Screening crystals that contain sulfur for a target minimum direct gap

This entry records a search among 12 crystals that contain sulfur for one with a minimum direct gap of 0.56 eV, within 0.04 eV. Candidates are calculated one after another with PBE+D3(BJ), using the unnamed code. Previously calculated values of the mean nearest-neighbour distance are as follows for each candidate.

| candidate | structure | mean nearest-neighbour distance (Å) |
|---|---|---|
| SeS2 | C2 | 2.141 |
| Sc2Sb2Te3S3 | C2/m | 2.685 |
| BiSbS2I2 | Pmn2_1 | 2.773 |
| CaBiS2F | P4/nmm | 2.510 |
| W2MoSeS5 | Cm | 2.416 |
| W4MoS10 | Cm | 2.405 |
| Zr3Se4S2 | C2/m | 2.611 |
| Li3AlGa2S6 | C2 | 2.326 |
| ZrPtSe2S2 | P2/m | 2.497 |
| In2SeS | P-3m1 | 2.597 |
| AlCuS2 | R-3m | 2.198 |
| WMoS4 | C2/m | 2.402 |

Candidates are picked using a trend seen in earlier results for crystals that contain sulfur, where a larger mean nearest-neighbour distance mostly goes with a smaller minimum direct gap.

First, Li3AlGa2S6 is calculated: 1.66 eV. This is too high, so a crystal with a larger mean nearest-neighbour distance is tried next: Sc2Sb2Te3S3, whose mean nearest-neighbour distance is 2.685 Å. It gives 0.23 eV. Drawing a straight line through the two latest results gives a mean nearest-neighbour distance of about 2.602 Å. In2SeS, with 2.597 Å, is the nearest of those remaining and gives 0.55 eV. The search ends with In2SeS, whose value of 0.55 eV meets the target of 0.56 eV. In total, three runs were made.